**Locating a prescribed band gap among crystals that contain arsenic**

Of 11 crystals that contain arsenic, one with a band gap of 1.78 eV, within 0.07 eV, is sought. Each candidate is calculated in turn with r2SCAN+D3(BJ) in VASP 6.6.1. The geometries used here come from a relaxation with r2SCAN.

The table gives the known mean atomic mass of each candidate.

\begin{tabular}{lrr}
\hline
candidate & structure & mean atomic mass (u) \\
\hline
Ga5Sb3As2 & R3m & 86 \\
In6As5P & Cm & 91 \\
GaInSbAs & Cm & 95 \\
In5Sb3As2 & R3m & 109 \\
AlGa2As3 & P3m1 & 65 \\
Al6As5P & Cm & 47 \\
B2AsP & Pm & 32 \\
Ga2InAsN2 & Cm & 60 \\
Al5Sb3As2 & R3m & 65 \\
NaAsNF & R3m & 33 \\
Ga2SbAs & R3m & 84 \\
\hline
\end{tabular}

The choice is guided by earlier results for crystals that contain arsenic, in which those with a higher mean atomic mass mostly have a smaller band gap.

The first candidate is AlGa2As3. Its band gap: 1.24 eV. The result falls short of the target. Next: Al6As5P, whose mean atomic mass is lower (47 u). Result: 1.78 eV. This meets the target of 1.78 eV, so the search ends with this crystal.